Calculations with PBE in the unnamed code are used to find the shear strain ε_xy at which the band gap of MgSe (rock salt) comes to 1.74 eV, within 0.01 eV. The choice is limited to 0, +0.29, +0.57, +0.86, +1.14, +1.43, +1.71 and +2 %, since these are the only settings at which runs can be made.

Starting at +1.43 %, the calculation gives 1.62 eV. The value is too low, but one run alone does not show the direction. A run at +2 % follows and gives 1.54 eV.

The last two results, joined by a straight line, reach the target at about +0.58 %. A run at +0.57 %, the nearest setting, gives 1.72 eV. Drawing a straight line through the two latest points puts the target at roughly +0.41 %. At +0.29 %, the nearest available setting, the result is 1.74 eV. This is within the tolerance of the target, so the search ends after four runs.

Below, the same runs are summarized in a single table, ordered as they were carried out.

| strain (%) | band gap (eV) |
|---|---|
| 1.43 | 1.62 |
| 2 | 1.54 |
| 0.57 | 1.72 |
| 0.29 | 1.74 |